Target: an effective hole mass of 3.25 mₑ, within 0.10 mₑ, among 12 crystals that contain aluminium. Candidates were calculated one by one with PBEsol+D3(BJ) in GPAW 26.7.0. Before the calculations, the structures were relaxed using PBEsol. The minimum direct gap of each candidate is already known from earlier calculations:

| candidate | structure | minimum direct gap (eV) |
|---|---|---|
| Al3SbAs2 | P3m1 | 0.662 |
| Al2BAs2P | P3m1 | 0.607 |
| AlP | zinc blende | 3.184 |
| AlGaIn2S6 | P-6m2 | 0.380 |
| AlGa2SbAs2 | Imm2 | 0.433 |
| Al2In2BAs5 | Cm | 0.349 |
| AlGa2AsP2 | Imm2 | 1.685 |
| Al3AsP2 | P3m1 | 2.395 |
| Al2InSb3 | P3m1 | 0.656 |
| AlGaInN3 | Imm2 | 1.187 |
| Al2GaInO6 | Cm | 2.799 |
| AlCuCl4 | P-42c | 2.751 |

For crystals that contain aluminium, earlier results show that a larger minimum direct gap mostly goes with a larger effective hole mass. The choice of candidate follows this.

For Al2InSb3, the first candidate, the effective hole mass is 0.11 mₑ. The value is too low, so the next candidate, Al2GaInO6, has a larger minimum direct gap (2.799 eV). It yields 3.20 mₑ. This meets the target of 3.25 mₑ, so it is the crystal in question.